Which pressure puts the mean nearest-neighbour distance of MnCoNi6 (R-3m) where I want it

I am searching for the pressure that brings the mean nearest-neighbour distance of MnCoNi6 (R-3m) to 2.4065 Å, within 0.0030 Å. Each run is an MEAM calculation in LAMMPS. I can only run the calculations at 0, 4, 8 and 16 GPa.

Starting at 16 GPa, I get 2.3663 Å. So far the result is too low. I know that pressure usually brings the atoms closer together, so the next setting to try was 4 GPa. It gave 2.4069 Å. Close enough to 2.4065 Å. Search done.